# The biaxial strain in the (001) plane that gives NaCrO2 (C2/m) a chosen density

This entry records a search for the biaxial strain in the (001) plane at which NaCrO2 (C2/m) attains a density of 4.740 g/cm³ to within 0.010 g/cm³, using PBEsol in VASP. For this question the available runs cover -4.5, -3, -1.5 and 0 % only.

Starting at 0 %, the calculation gives 4.443 g/cm³. So far the result is too low. It is known that stretching a crystal usually lowers its density, so -1.5 % is the natural next step, and it gives 4.537 g/cm³.

Taking a straight line through the previous two runs, the target falls at about -4.7 %, and the closest setting that can be used, -4.5 %, produces 4.735 g/cm³. This result lies within the tolerance, and the search ends.